Which of 14 crystals that contain calcium has a mean nearest-neighbour distance of 1.4930 Å, within 0.0600 Å? We calculate the mean nearest-neighbour distance for one candidate at a time, with PET-OMAD-S in UPET 0.3.1. We start from the mean atomic mass, which is known for all candidates:

| candidate | structure | mean atomic mass (u) |
|---|---|---|
| CsCaF3 | cubic perovskite | 46.0 |
| CaZn3O4 | Pm-3m | 37.5 |
| CaCO3 | Pnma | 20.0 |
| Sr6Ca5La3 | Pm | 81.6 |
| Ca2SeS | P-6m2 | 47.8 |
| CaHfAg2Sn4 | P4/mmm | 113.6 |
| Ca3GeN | Pm-3m | 41.4 |
| CaWO3 | cubic perovskite | 54.4 |
| CaPb | P4/mmm | 123.6 |
| CaNbO3 | cubic perovskite | 36.2 |
| Ca2Ni6P5 | I4/mmm | 45.2 |
| Ca3PbF8 | Pm-3m | 40.0 |
| Ca2VN3 | C2/c | 28.9 |
| CaAuAs | half-Heusler | 104.0 |

Among crystals that contain calcium, a higher mean atomic mass mostly goes with a larger mean nearest-neighbour distance. Earlier results show this. It guides our choice.

Our first choice is CaZn3O4. The calculated mean nearest-neighbour distance is 2.2029 Å.

The value is above the target. Next comes CaCO3, whose mean atomic mass is lower at 20.0 u. The result is 1.5014 Å.

So this is the crystal we were looking for.